# Adjustment of shear strain between [110] and [001] to set the mean nearest-neighbour distance of Ni3Si (Cu3Au type)

Calculations with LDA in GPAW 26.7.0 were used to find the shear strain between [110] and [001] giving Ni3Si (Cu3Au type) a mean nearest-neighbour distance of 2.4143 Å, within 0.0020 Å. The set of settings was fixed in advance at 0, +1.2, +2.4 and +3.6 %, so runs could be made at these values only.

A first run at +2.4 % gave 2.4050 Å. Too low so far. One run alone could not show the direction, and a second was made at +3.6 %, with 2.3948 Å. From the last two runs, a linear estimate pointed to about +1.3 %. At +1.2 %, the nearest setting available, the result was 2.4153 Å. That met the target of 2.4143 Å within the tolerance, so the search stopped.